Among 12 crystals that contain selenium, the one with a band gap of 0.75 eV, within 0.07 eV, was sought by calculating one candidate after another with LDA in Elk. Each structure entered these calculations after a prior relaxation with PBEsol.

The mean atomic mass, already known for each candidate, is listed in the following table.

| candidate | structure | mean atomic mass (u) |
|---|---|---|
| Lu2SeO2 | P-3m1 | 92.18 |
| ZrPbSeO2 | P4/mmm | 81.88 |
| HgPbSeS | P3m1 | 129.71 |
| Y4As2Se3 | P-6m2 | 82.49 |
| Cd5HgSe4S2 | P3m1 | 95.22 |
| MgCd2Se3 | P3m1 | 81.01 |
| ZnCdTeSe | Pmm2 | 96.09 |
| Zn4Te3Se | P-43m | 90.41 |
| Mg3SeS2 | P-6m2 | 36.00 |
| Pb2SeS | R-3m | 131.36 |
| Na3SbSe4 | I-43m | 63.33 |
| Hg2TeSe | P3m1 | 151.94 |

Among crystals that contain selenium, a higher mean atomic mass has mostly gone along with a smaller band gap in earlier results, which served as a guide in this search. Pb2SeS is taken first, and its band gap comes to 0.16 eV. To raise the value, the search moves to a lower mean atomic mass and takes ZnCdTeSe (96.09 u), which gives 0.39 eV. A linear estimate from the two latest results places the target near a mean atomic mass of 40.88 u, so Mg3SeS2, whose mean atomic mass of 36.00 u is the closest among those remaining, is next. It gives 1.83 eV. Drawing a straight line through the last two points gives a mean atomic mass of roughly 81.07 u for the target, and the nearest remaining candidate, MgCd2Se3 (81.01 u), yields 0.80 eV. That matches 0.75 eV within the tolerance, so this crystal is the one being looked for.